# Choosing among crystals that contain aluminium by their transverse speeds of sound

Among 10 crystals that contain aluminium, we look for one with a transverse speed of sound within 0.1 km/s of 3.1 km/s. Calculations with PBEsol in GPAW are run for one candidate at a time.

Below, each candidate is listed with its mean atomic mass, which is known beforehand.

```
candidate           mean atomic mass (u)
AlF3 (ReO3 type)                      21
AlInAsP (Pmm2)                        62
InAlSb2 (P3m1)                        96
Al2GaSbAs2 (I-4m2)                    66
ScAlIn2O6 (R3)                        40
MgAlSe2I (P2/m)                       67
CsAlO2 (Fd-3m)                        48
AlRh (CsCl type)                      65
GaAl3As4 (Pmm2)                       56
NbAlPb2O6 (Fm-3m)                     63
```

For crystals that contain aluminium, earlier results show that mean atomic mass and transverse speed of sound mostly move in opposite directions: a higher mean atomic mass usually means a lower transverse speed of sound. The choice follows from this.

1. The first candidate is ScAlIn2O6, with a transverse speed of sound of 3.8 km/s.
2. The value exceeds the target, which points to a crystal with a higher mean atomic mass. GaAl3As4 has 56 u, and its calculation gives 3.1 km/s.

This is the crystal we were looking for, so the search ends here.